Target: an effective electron mass of 0.26 mₑ, within 0.02 mₑ, among 11 crystals of four elements. Candidates are calculated sequentially with PBEsol in FLEUR. The geometries used here were obtained from an earlier relaxation with r2SCAN.

Earlier calculations give the following values of minimum direct gap for the candidates.

| candidate | minimum direct gap (eV) |
|---|---|
| YSc2InN4 (Pmm2) | 0.683 |
| Ba2ZrTiO6 (Fm-3m) | 2.339 |
| CsPbIF2 (P4/mmm) | 2.041 |
| AlCuSeS (Pmm2) | 1.000 |
| Ba2TaAlO6 (Fm-3m) | 3.605 |
| Y3Sc2InN6 (P-3m1) | 1.025 |
| ZrAl2PbO6 (P4/mmm) | 2.641 |
| Lu2ScInN4 (I-4m2) | 0.592 |
| Li2ScSbS4 (C2/m) | 1.375 |
| Ca2SiGeO6 (Fm-3m) | 2.168 |
| SrTi2PbO6 (P4/mmm) | 2.022 |

Among crystals of four elements, a larger minimum direct gap has mostly gone with a larger effective electron mass in earlier results. The search uses this to decide which candidate to try.

We begin with SrTi2PbO6, which gives 0.63 mₑ.

The result lies above the target. We therefore move to a smaller minimum direct gap and try YSc2InN4 (0.683 eV), which gives 0.26 mₑ.

The search stops at YSc2InN4, which gives 0.26 mₑ and so meets the target of 0.26 mₑ after two runs.